### Which of the bismuth-doped crystals that contain oxygen reaches the wanted substitution energy

The aim is to find, among 9 bismuth-doped crystals that contain oxygen, a crystal whose substitution energy is 2.7 eV to within 0.2 eV. The substitution energy was computed with LDA in VASP, one candidate at a time. From earlier calculations, the change in volume per atom of each candidate is known. We list these values here.

```
candidate  crystal structure                      defect  change in volume (%)
PbO                   P6_3mc  Bi-doped, cell of 32 atoms                  −0.5
SiGeSn2O8               C2/m  Bi-doped, cell of 36 atoms                   2.4
SnO2                I4_1/amd  Bi-doped, cell of 30 atoms                   2.7
GeSn3O8                 Immm  Bi-doped, cell of 24 atoms                   3.3
Ag2SiTeO6                 R3  Bi-doped, cell of 40 atoms                   2.9
Hf2SiSnO8              I-4m2  Bi-doped, cell of 48 atoms                   1.3
MgGa2O4               spinel  Bi-doped, cell of 28 atoms                   6.5
MgZn3O4                 P3m1  Bi-doped, cell of 32 atoms                   4.5
Cu4SeO                 P-43m  Bi-doped, cell of 24 atoms                  −0.5
```

Earlier results for bismuth-doped crystals that contain oxygen show that those with a larger change in volume per atom mostly have a higher substitution energy. We use this to guide the choice of candidates.

Starting with Bi-doped GeSn3O8, we obtain a substitution energy of 3.0 eV. This is too high, so the next candidate should have a smaller change in volume per atom. We chose Bi-doped SnO2, with a change in volume per atom of 2.7 %, which gives 2.7 eV. With this result, the crystal is identified after two runs.